# Adjustment of strain along [0001] under uniaxial stress toward a set uniaxial stress for Pt (hcp)

The aim was to find the strain along [0001] under uniaxial stress at which the uniaxial stress of Pt (hcp) reached 1.444 GPa, within 0.200 GPa. Calculations with EAM in LAMMPS were used. Runs were possible only at -1.5, -0.75, +0.75 and +1.5 %.

The search started at -1.5 %, which gave -1.820 GPa. The last value came out too low. As more stretching needs more tensile stress, the appropriate side was clear, and +0.75 % produced 1.455 GPa.

Target met at +0.75 %, with 1.455 GPa, after two runs. Interpolated between runs, the setting for exactly 1.444 GPa was about +0.742 %.